**On the pressure required for a given lattice parameter a of Ba (bcc)**

For Ba (bcc), the pressure is sought at which the lattice parameter a comes to 4.4715 Å, within 0.0300 Å. Each run is a calculation with PET-OMAD-S in UPET 0.3.1. The set of settings at which calculations were possible is limited to 0, 1.5, 3, 4.5 and 6 GPa.

A first run is made at 1.5 GPa, giving 4.6406 Å. The value obtained so far is too high. Since pressure usually shortens the lattice parameters, the next run uses 3 GPa, which gives 4.4660 Å. The target is thus reached within the tolerance, and the search ends here.